For Si6GeSn (P-42m) we are looking for the share of Si replaced by Pb that gives a volume per atom of 35.4 Å³, with a tolerance of 0.8 Å³. The calculations use r2SCAN in the unnamed code. The settings we can run are 0, 16.7, 50, 83.3 and 100 %, and those are the only ones available to us.

Starting at 16.7 %, we get 24.2 Å³.

The value is below the target, and one point doesn't show us the direction. A second run at 50 % gives 29.5 Å³.

Putting a straight line through the last two results puts the target at roughly 87 %. The closest setting is 83.3 %, and there we get 35.5 Å³.

That falls within the tolerance, so we are done.

Every run mentioned so far appears in the table below, earliest first.

```
share replaced (%)  volume per atom (Å³)
16.7                                24.2
50                                  29.5
83.3                                35.5
```